I wanted to find, among 12 crystals that contain tin, one with a minimum direct gap of 0.432 eV give or take 0.100 eV. Each candidate was calculated in turn with optB88-vdW in VASP 6.6.1. For the structures I used PBE relaxations done in advance, with a different method from the one used here.

The mean atomic mass is already known for every candidate, as listed below.

| candidate | mean atomic mass (u) |
|---|---|
| Li2WSnO6 (R3) | 41 |
| GeSnSe2 (R3m) | 87 |
| HfSnTe4 (I-4) | 135 |
| BaSnO3 (cubic perovskite) | 61 |
| SiGeSnO6 (P2) | 35 |
| SnPb2Te2Se (P-3m1) | 145 |
| Y2GeSnO7 (Cm) | 44 |
| Li2ZnSnS4 (I-4) | 41 |
| Sr2HfSnO6 (Fm-3m) | 57 |
| SnSiO4 (I4_1md) | 35 |
| Ti2Ge3SnO9 (P4/mmm) | 38 |
| Si3Ge2SnN8 (Pm) | 33 |

Among crystals that contain tin, a higher mean atomic mass has mostly gone with a smaller minimum direct gap in earlier results. I relied on that when picking candidates. The first candidate is Y2GeSnO7, and its minimum direct gap comes out as 3.346 eV. This is too high, so a crystal with a higher mean atomic mass is next: SnPb2Te2Se, with 145 u. It gives 0.474 eV. This crystal is the one I was searching for.